Locating a given volume per atom among crystals that contain zirconium

Calculations with PET-MAD-S 1.6 in UPET are used to find, among 9 crystals that contain zirconium, one whose volume per atom equals 12.65 Å³ within 0.30 Å³. One candidate is calculated at a time. The mean atomic mass, known for all candidates, is given in the table below.

\begin{tabular}{lrr}
\hline
candidate & structure & mean atomic mass (u) \\
\hline
Zr2Si3Ge4C & R3m & 56.9 \\
Zr3Ge3N8 & R3 & 43.1 \\
ZrHf2Nb2N5 & I4mm & 70.4 \\
ZrV3C4 & R-3m & 36.5 \\
ZrHf2C3 & P-3m1 & 80.7 \\
Zr3HfO8 & Pmmm & 48.3 \\
MgZrTlIr & F-43m & 128.0 \\
Zr2TiWSi8 & C222 & 53.2 \\
Zr2HfTiO8 & P1 & 44.7 \\
\hline
\end{tabular}

The choice of candidate is guided by earlier results for crystals that contain zirconium: where the mean atomic mass is higher, the volume per atom is mostly larger as well.

Calculated first, MgZrTlIr has a volume per atom of 18.56 Å³. To bring the result down, a crystal with a lower mean atomic mass is chosen, namely ZrHf2Nb2N5 at 70.4 u, and it yields 11.43 Å³. On a straight line through the last two points, the target corresponds to a mean atomic mass of approximately 80.3 u. The nearest remaining crystal, ZrHf2C3 (80.7 u), gives 12.72 Å³. As the result falls within the tolerance, this crystal is the one the search was for.